Selecting from crystals that contain oxygen by density

Which of 12 crystals that contain oxygen has a density of 6.94 g/cm³, within 0.10 g/cm³? The density is calculated with WC in SIESTA 5.4.2, one candidate at a time. The mean atomic mass of every candidate is known beforehand:

| candidate | structure | mean atomic mass (u) |
|---|---|---|
| Zr2SnPb3O9 | Pm | 71.1 |
| BaSr2Ti3O9 | Cmmm | 40.0 |
| TiCrPb2O6 | P4/mmm | 61.0 |
| BaCaZr2O6 | Fm-3m | 45.6 |
| AlInCu2O4 | P-3m1 | 41.6 |
| Mg3ZnO4 | R-3m | 25.3 |
| WO3 | P4/nmm | 58.0 |
| KScRu2O6 | I-42m | 38.2 |
| BaSrCoNiO5 | Pmmm | 47.0 |
| AgReO4 | I4_1/a | 59.7 |
| PbO2 | rutile | 79.7 |
| AlGa3O6 | Cm | 33.2 |

Among crystals that contain oxygen, a higher mean atomic mass mostly goes with a higher density, according to earlier results. The search uses this as a guide.

1. First comes AgReO4, with a density of 7.32 g/cm³.
2. The value lies above the target, so the next candidate needs a lower mean atomic mass. WO3, with 58.0 u, gives 6.88 g/cm³.

This crystal meets the target, which ends the search after two runs.